Finding the biaxial strain in its plane at which Pt3Te2Se2S2 (single layer) reaches the wanted film height

Using PBEsol in GPAW, I looked for the biaxial strain in its plane that brings the film height of Pt3Te2Se2S2 (single layer) to 3.31 Å, to within 0.01 Å. Keep in mind that we can run it at -1, 0, +1 and +2 %, and at no other setting.

The first setting tried was 0 %, and it gave 3.26 Å. This is below the target, but a single run doesn't show which way to move. A second run at −1 % gave 3.31 Å. That meets the target within the tolerance, so there was no need to go further. In all, the search used two runs.